At which share of Al replaced by Sb does the lattice parameter c of Al2Cu (I4/mcm) come to 4.8872 Å, within 0.0050 Å? Calculations with PBEsol in the unnamed code answer this. Calculations can be run only at the following settings: 0, 3.12, 6.25 and 25 %.

The search begins at 25 %. The result is 5.0643 Å. The starting setting sat at the edge of what is available, and the value it produced is too high. That leaves only settings on one side. Running 6.25 % next gives 4.8966 Å. The result moved toward the target but did not reach it. Continuing in the same direction, the run at 3.12 % gives 4.8730 Å. Between 3.12 % and 6.25 %, two adjacent settings, the result passes through 4.8872 Å, yet neither setting lands within the tolerance. The closest result is 4.8966 Å, from 6.25 %. A linear estimate places 4.8872 Å at roughly 5.0 %.